The question addressed here is at which share of P replaced by As the lattice parameter b of TaWMoP3 (Amm2) reaches 3.263 Å, within 0.009 Å, and calculations with SevenNet at the SevenNet-l3i5 level are used to answer it. Because runs can be performed only at 0, 33.3, 66.7, 83.3 and 100 %, the discussion that follows is confined to these settings.

The opening run is made at 66.7 % and returns 3.342 Å. This value is too high, and since a single run cannot show which direction to take, a second run is made at 0 %, giving 3.210 Å.

Drawing a straight line through the last two points suggests roughly 27 %, so the run is made at the nearest setting, 33.3 %, which yields 3.268 Å. This value is within the tolerance of the target, so no further runs were needed, and the search was complete after three runs.